Suppose we need a density of states near the Fermi level of 0.130 states/eV per atom, within 0.020 states/eV per atom, and have 12 crystals of space group I4mm to choose from. Using TPSS in VASP, we calculate the density of states near the Fermi level of one candidate after another. The crystal structures were relaxed beforehand with another method, PBEsol.

Here are the candidates with their known mean atomic mass:

| candidate | mean atomic mass (u) |
|---|---|
| CaMn2AsP | 51.17 |
| TaSbSe5 | 99.65 |
| CaCo2AsP | 52.77 |
| TaVS5 | 56.03 |
| CaFe2AsP | 51.53 |
| ZrHf2C2N | 81.04 |
| Hf2NbC2N | 81.32 |
| CaCr2AsP | 49.99 |
| ZrRuPb2O6 | 70.27 |
| WSiGe | 94.85 |
| TaVSe5 | 89.54 |
| CaRu2AsP | 69.62 |

Earlier results show a rule for crystals of space group I4mm: if the mean atomic mass is higher, the density of states near the Fermi level is mostly lower. The choice follows this rule. The calculation for ZrRuPb2O6, the first candidate, gives 0.267 states/eV per atom. Too high. We pick a crystal with a higher mean atomic mass, Hf2NbC2N (81.32 u), and get 0.283 states/eV per atom. This is a step in the wrong direction: Hf2NbC2N breaks the rule of thumb. More than mean atomic mass matters here, and we keep looking. Since the value is too high, the next candidate has a higher mean atomic mass: WSiGe with 94.85 u, giving 0.136 states/eV per atom. So this is the crystal we wanted, found after three runs.